This search aimed to find, among 10 crystals of space group R-3m, one whose longitudinal speed of sound came within 0.20 km/s of 2.52 km/s. Each candidate was calculated in turn with rev-vdW-DF2 using CP2K. The mean atomic mass of each candidate was already known and is listed in the following table.

\begin{tabular}{lr}
\hline
candidate & mean atomic mass (u) \\
\hline
Ge2SeS & 64.1 \\
Ga2Te2Se & 94.7 \\
ScGaN2 & 35.7 \\
SrZrN2 & 51.7 \\
YAlN2 & 36.0 \\
ZrTaC2 & 74.0 \\
CaHfAs2 & 92.1 \\
MgAl & 25.6 \\
SrHfN2 & 73.5 \\
CsSr4 & 96.7 \\
\hline
\end{tabular}

For crystals of space group R-3m, a higher mean atomic mass had mostly coincided with a lower longitudinal speed of sound in earlier results, so candidates were selected with this in mind. Starting with ScGaN2, the longitudinal speed of sound was found to be 7.72 km/s. This was too high, so a crystal with a higher mean atomic mass was tried next: CsSr4, with a mean atomic mass of 96.7 u. It gave 2.40 km/s. The search therefore ended with this crystal, which came within the tolerance of the target.